The biaxial strain in the (0001) plane is varied until the volume per atom of Al2AsP (R3m) lies within 0.030 Å³ of 21.284 Å³. The volume per atom is obtained with rSCAN in VASP 6.6.1. Only the settings -1, -0.5, 0, +0.5 and +1 % are available for calculation.

Run 1 is at 0 % and gives 21.604 Å³. The search has so far given a value that is too high. We used the fact that stretching a crystal usually gives it more volume to choose the next setting. That setting is −0.5 %. The result is 21.434 Å³.

A straight line through the last two runs reaches the target at about −0.94 %. The nearest available setting is −1 %, which gives 21.273 Å³. This result matches the target of 21.284 Å³ within the tolerance. The search ends here, after three runs.